My goal was a density of 5.35 g/cm³ for Si3Ge3N8 (Imm2), within 0.01 g/cm³, by adjusting the biaxial strain in the (001) plane. I did the calculations in UPET at the PET-MAD-S 1.6 level. The settings available to me are -1.5, 0, +1.5 and +3 %, and nothing in between.

I started at 0 % and got 5.45 g/cm³. The last result was too high, and since stretching a crystal usually lowers its density, +3 % was the sensible next setting. That run gave 5.25 g/cm³. Following a straight line through the last two results, I expected the target near +1.5 %. So I tried +1.5 %, the nearest setting, and got 5.35 g/cm³. That falls within the tolerance, so I did not need further runs. It took three runs in all.